This search determines the share of N replaced by C that brings the lattice parameter c of Si3Ge2SnN8 (Pm) to 8.0587 Å, within 0.0050 Å. Calculations use PET-OMat-S and are performed in UPET. Runs are available only at the following settings: 0, 4.17, 6.25 and 12.5 %.

First run: setting 4.17 %, result 8.0851 Å. The value is too high, and the direction of change is not yet known. A second run at 0 % gives 8.0557 Å. The search is terminated: the tolerance is satisfied after two runs.